## Searching crystals of three elements for a target volume per atom

Candidates from a set of 9 crystals of three elements are calculated one at a time with r2SCAN+rVV10 in the unnamed plane-wave code, until one shows a volume per atom of 21.4 Å³ within 0.5 Å³. The table below lists the mean atomic mass of each candidate, which is known beforehand.

| candidate | mean atomic mass (u) |
|---|---|
| TaVO5 (Cmmm) | 44.56 |
| Ga5Sb3P2 (R3m) | 77.58 |
| MgZn3O4 (P-4m2) | 35.56 |
| As4Te3S3 (C2/m) | 77.87 |
| SiPbN2 (P3m1) | 65.82 |
| B3PN2 (Cmcm) | 15.24 |
| CoRu5Sn6 (C2/m) | 106.38 |
| Ga2AsP (P3m1) | 61.34 |
| ZnCo2Si (P4/mmm) | 52.83 |

Among crystals of three elements, a higher mean atomic mass mostly goes with a larger volume per atom in earlier results. We use this trend to choose the next candidate. A first calculation for Ga5Sb3P2 gives 25.0 Å³. Being above the target, this points to a crystal with a lower mean atomic mass, and Ga2AsP, at 61.34 u, yields 21.3 Å³. This crystal therefore matches the target of 21.4 Å³, and the search stops after two runs.